# Target Fermi velocity for MoN (NiAs type): a scan over biaxial strain in the (11-20) plane

We seek the biaxial strain in the (11-20) plane for which the Fermi velocity of MoN (NiAs type) equals 6.53 ×10⁵ m/s within 0.02 ×10⁵ m/s. The calculations are done with PW91 using FLEUR. The geometries used here come from an earlier relaxation with r2SCAN. Calculations could be carried out at 0, +0.75, +1.5 and +2.25 % and at no other settings.

A first calculation at 0 % returns 6.76 ×10⁵ m/s. Since the first setting lies at one end of the range, a result that is too high leaves only one side open. The search moves to +0.75 %. This run gives 6.66 ×10⁵ m/s. A straight line through the last two runs reaches the target at about +1.73 %. The nearest available setting is +1.5 %. It gives 6.53 ×10⁵ m/s. This is close enough to the target value of 6.53 ×10⁵ m/s. The search therefore ends.